## Data for Ba2LaCu3O7 (Pmmm): density of states near the Fermi level against biaxial strain in the (001) plane

Sought: the biaxial strain in the (001) plane that gives Ba2LaCu3O7 (Pmmm) a density of states near the Fermi level of 0.481 states/eV per atom, within 0.005 states/eV per atom. All runs were made with PBEsol in Quantum ESPRESSO. No settings other than -2, -1, 0, +1 and +2 % were considered in the calculations.

First, a run at 0 % is performed, giving 0.427 states/eV per atom. As the value is too low and a single run gives no direction, a further run at +1 % is required. It gives 0.452 states/eV per atom. A straight line through the last two runs reaches the target at about +2.2 %. The nearest available setting is +2 %, which gives 0.478 states/eV per atom. The deviation from the target is within the tolerance. The search was therefore closed.